**Tuning of the mean nearest-neighbour distance of SnSiO4 (Cmmm) by biaxial strain in the (010) plane**

For SnSiO4 (Cmmm), the biaxial strain in the (010) plane giving a mean nearest-neighbour distance of 1.8824 Å within 0.0010 Å is located with PBE calculations in GPAW. Results can be obtained at 0, +0.5, +1 and +1.5 % and at no intermediate or additional settings.

A first run is made at +0.5 %, giving 1.8663 Å. It is known that stretching a crystal usually moves its atoms apart. With the current value too low, +1.5 % was therefore chosen next, and 1.8823 Å was obtained. The target of 1.8824 Å is thus met within the tolerance, and the search is concluded after two runs.